**Locating the share of S replaced by Te at which ZrS3 (P2_1/m) attains a given mean nearest-neighbour distance**

For ZrS3 (P2_1/m), the question is which share of S replaced by Te brings the mean nearest-neighbour distance to 2.79 Å, within 0.02 Å. This is answered by calculations with rev-vdW-DF2 in VASP. Runs are limited to 0, 33.3, 66.7, 83.3 and 100 %, and no intermediate settings are available.

Starting at 66.7 %, we obtain 2.73 Å.
Because this is below the target and one run cannot show the trend, a second run at 33.3 % is needed. It yields 2.54 Å.
The last two results define a straight line that meets the target at about 77 %. At 83.3 %, the nearest setting available, the value is 2.78 Å.
The deviation from the target is now within the tolerance. In all, three runs were made.